Among 8 crystals of space group P3m1 that contain oxygen, which one has a minimum direct gap of 3.7 eV to within 0.1 eV? I find out by calculating candidates one by one with LDA, in FLEUR. Before these calculations I relaxed the crystal structures with a different method, PBEsol.

For every candidate I already have the mean atomic mass, as the following table shows.

```
candidate	mean atomic mass (u)
LuYO3	62.37
MgZnO2	30.42
LaYO3	55.16
LuScO3	53.58
ScInO3	41.55
YAlO3	32.78
YScO3	36.37
LaScO3	46.37
```

For crystals of space group P3m1 that contain oxygen, earlier results show that a larger minimum direct gap mostly comes with a higher mean atomic mass. This guides my choice among the candidates.

For LaYO3, the first candidate, the result is 4.3 eV.

To bring the value down I take LuScO3, whose mean atomic mass of 53.58 u is lower. It yields 3.9 eV.

The value exceeds the target. Next comes LaScO3, with a lower mean atomic mass of 46.37 u, and it gives 3.7 eV.

This crystal fits 3.7 eV, and it ends the search after three runs.